Calculations with PBE in CP2K are used to search 12 crystals of space group C222 for one whose formation energy comes to -1.43 eV/atom, allowing a deviation of 0.08 eV/atom, with one candidate calculated at a time.

The volume per atom of each candidate, known from earlier calculations, is listed in the following table.

```
candidate       volume per atom (Å³)
Li2TaNb3In2N8                   11.1
Zr3HfS8                         24.1
Ta4Al11Pt                       15.9
Zr2HfSiO8                       12.9
Hf2WMoSi8                       14.9
Sc3Ge2SbTe4Se4                  27.9
AuPdSn8                         26.2
Ca2Au3PdSi4                     18.8
CdAuPb8                         31.4
Ta4Al11Ni                       15.6
MgAuPb8                         31.3
Si2CO6                          11.8
```

Previous results for crystals of space group C222 suggest a common trend: where the volume per atom is larger, the formation energy is mostly higher as well, and the search draws on this.

1. The search opens with Sc3Ge2SbTe4Se4, for which the formation energy comes to -0.78 eV/atom.
2. Because the value exceeds the target, Zr3HfS8 is tried next, since its volume per atom of 24.1 Å³ is smaller. It returns -1.49 eV/atom.

With this result, the crystal in question is identified as the one that was sought, after two runs in total.